This part asks at which pressure the lattice parameter a of MgCdSeS (P3m1) comes to 4.0978 Å, with a tolerance of 0.0060 Å. To answer this, calculations were run with PET-OMAD-S in UPET. No settings other than 0, 1.5, 3 and 6 GPa can be used in the calculations.

The first run, at 0 GPa, gives 4.1704 Å. The current result is too high. From physics it is known that pressure usually shortens the lattice parameters. Following this, the next run used 3 GPa and gave 4.0999 Å. With this value inside the tolerance, the search is finished.